The aim here is to find the biaxial strain in the (001) plane at which ZrHf3C2N2 (C2/m) has an in-plane stress of 6.11 GPa, give or take 1.00 GPa, using calculations with PET-OMat-S in UPET 0.3.1. Any answer has to come from a short list, since runs are available at -2.4, -1.2, +1.2 and +2.4 % and nowhere in between.

At +2.4 %, the starting point, the result is 11.28 GPa. So far the value is too high. Since more stretching needs more tensile stress, the next setting to try is +1.2 %, which gives 5.90 GPa. The result is within the tolerance, so the search finishes after two runs. To hit 6.11 GPa exactly, interpolation between the runs suggests a setting of about +1.25 %.